Which biaxial strain in the (0001) plane gives SrMn2As2 (P-3m1) a density of states near the Fermi level of 0.754 states/eV per atom, within 0.004 states/eV per atom? To find out, we calculate the density of states near the Fermi level with PBEsol in Quantum ESPRESSO 7.5 at several settings. Only the settings -2, -1, 0, +1 and +2 % are open to calculation, and no values in between can be tried.

We begin at 0 % and obtain 0.772 states/eV per atom.
This is too high, and a single run does not tell us which way to go. A second run at +2 % gives 0.842 states/eV per atom.
That step moved us away from the target. We therefore try -1 %, on the other side, and obtain 0.753 states/eV per atom.
The search is finished, since this value is close enough to 0.754 states/eV per atom. It took three runs.
Between the runs, interpolation gives about -0.95 % as the setting for exactly 0.754 states/eV per atom.